# Adjusting the density of TaSbO5 (I4mm) by varying the pressure

At which pressure does the density of TaSbO5 (I4mm) reach 4.754 g/cm³, within 0.010 g/cm³? This is answered by calculations with PBE in CP2K. Calculations are available only at the following settings: 0, 1.5, 3 and 4.5 GPa.

Run 1 is made at 3 GPa. It gives 4.885 g/cm³. The value so far is too high. Since pressure raises the density, the next run moves to 0 GPa, which gives 4.753 g/cm³. The result lies close enough to the target of 4.754 g/cm³, and the search stops after two runs.